## Data for ScGa3N4 (Pm-3m): minimum optical phonon frequency against biaxial strain in the (110) plane

For ScGa3N4 (Pm-3m), the biaxial strain in the (110) plane is to be found at which the minimum optical phonon frequency equals 94.9 cm⁻¹ to within 0.5 cm⁻¹. The question is answered by calculations with GFN1-xTB, using tblite 0.8.0. No settings other than 0, +0.5, +1 and +1.5 % were considered in the calculations.

At 0 %, the first run yields 104.5 cm⁻¹. A value that was too high was obtained in the first run, which used one of the two extreme settings. The remaining candidates all lay on one side, and +0.5 % was taken next. The result was 101.5 cm⁻¹. The target is estimated at about +1.60 % by a straight line through the two latest runs. The nearest setting that can be used is +1.5 %, and it gives 95.2 cm⁻¹. The deviation from the target is within the tolerance. The search was therefore closed.